Pressure needed to reach a target band gap for AlGa2N3 (P3m1)

Sought here is the pressure that gives AlGa2N3 (P3m1) a band gap of 3.56 eV within 0.02 eV. The values come from HSE06@PBE in GPAW. Before the calculations, each structure was relaxed with PBE. Runs are possible only at 0, 3, 6 and 12 GPa.

The search begins at 0 GPa, with a result of 3.44 eV.
Too low: that was the outcome of the first run, made at the end of the available range. With the search now confined to one side, 3 GPa is tried next and gives 3.56 eV.
This falls within the tolerance, so the search for 3.56 eV ends with two runs.